The question was at which biaxial strain in the (110) plane the density of NbRh3 (Cu3Au type) would be 12.00 g/cm³, with a tolerance of 0.05 g/cm³. It was answered by runs with r2SCAN in the unnamed plane-wave code. Calculations could be carried out only at -3, -1.5, 0, +1.5 and +3 %.

The search began at 0 %, where the calculation gave 11.54 g/cm³. The value so far was too low. Since stretching a crystal usually lowers its density, the next run used -3 %, which gave 12.00 g/cm³. This lay within the tolerance, and no further settings were tried.